**Selecting from crystals that contain scandium by elastic constant C13**

Our task is to find, among 13 crystals that contain scandium, a crystal with an elastic constant C13 of 145 GPa, within 2 GPa. Each candidate is calculated in turn with PET-OMAD-S, using UPET 0.3.1. Each candidate's formation energy is already available from earlier calculations, and the table below sets these values out.

| candidate | structure | formation energy (eV/atom) |
|---|---|---|
| La2Sc2Si3 | P-6m2 | −0.3482 |
| Sc2Al2GaN5 | R3m | −1.3232 |
| Sc2TaNbN4 | P-6m2 | −1.6992 |
| ScZnInC2 | P-4m2 | 0.5210 |
| Sc5GaP6 | P4/mmm | −1.2569 |
| Sc3C2Cl | P-3m1 | −1.0721 |
| Y2ScAlN4 | R3m | −1.6625 |
| ScAlGaInSe6 | R3 | −0.8054 |
| ScIn2N3 | P-3m1 | −0.5747 |
| La2ScGa9 | P-3m1 | −0.4841 |
| Sc2Ir | I4/mcm | −0.7736 |
| Y2ScInN4 | R3m | −1.3957 |
| Sc2InN3 | P3m1 | −1.1563 |

Since earlier results for crystals that contain scandium mostly pair a higher formation energy with a lower elastic constant C13, we can use the formation energy to steer the search among these candidates. Beginning with La2ScGa9, we find an elastic constant C13 of 35 GPa. To raise the result, a candidate with a lower formation energy is selected: Sc2TaNbN4 (−1.6992 eV/atom), giving 145 GPa. Since this is within the tolerance of the target, this crystal is the one we were looking for.